Which biaxial strain in the (0001) plane gives Al2SbAs (R3m) a maximum zone-centre phonon frequency without LO shift of 344.94 cm⁻¹, within 0.50 cm⁻¹? Runs with PBE in VASP settle it. Calculations can be done at -1.5, -0.75, 0, +0.75 and +1.5 % and at no other setting.

A run at 0 % yields 346.08 cm⁻¹. The value is above the target. With one run the direction is unknown, so a second run follows at +0.75 %. It gives 343.49 cm⁻¹. The search ends without a match. The target of 344.94 cm⁻¹ falls between the results for 0 % and +0.75 %, which are adjacent settings, and both miss the tolerance. 0 % comes closest at 346.08 cm⁻¹. Linear interpolation puts the target near +0.33 %.